This search looked for a crystal among 11 crystals that contain caesium whose formation energy was -2.0654 eV/atom to within 0.0900 eV/atom. Each candidate was calculated separately with r2SCAN+D3(BJ) in GPAW.

The following values of volume per atom, one per candidate, came from earlier calculations.

| candidate | structure | volume per atom (Å³) |
|---|---|---|
| Cs2SnI4BrCl | I4mm | 40.999 |
| CsGeI2Br | P4/mmm | 38.820 |
| CsGeI3 | cubic perovskite | 41.480 |
| Cs2SiF6 | Fm-3m | 19.067 |
| CsCl | rock salt | 41.794 |
| CsPbICl2 | P4/mmm | 40.596 |
| CsMgF3 | cubic perovskite | 14.637 |
| CsMgBiH6 | P3m1 | 19.149 |
| Cs2SnF6 | Fm-3m | 20.696 |
| Cs2GeF6 | Fm-3m | 19.740 |
| CsPbI2Br | P4/mmm | 47.054 |

In earlier results for crystals that contain caesium, a higher formation energy was mostly found where the volume per atom was larger. This trend guided the search.

The first calculation, for Cs2SiF6, gave -3.4141 eV/atom. The result was below the target, so the next candidate had a larger volume per atom. This was CsGeI2Br (38.820 Å³), which gave -1.2194 eV/atom. Being too high, the value called for a crystal with a smaller volume per atom. Cs2SnF6, at 20.696 Å³, was chosen and gave -3.0278 eV/atom. The search ended without a match. Based on the results so far and the rule that guided the search, the wanted crystal was expected to have a volume per atom between 20.696 Å³ and 38.820 Å³, but none of the untried candidates fell in that range. The closest result was that of CsGeI2Br, at -1.2194 eV/atom.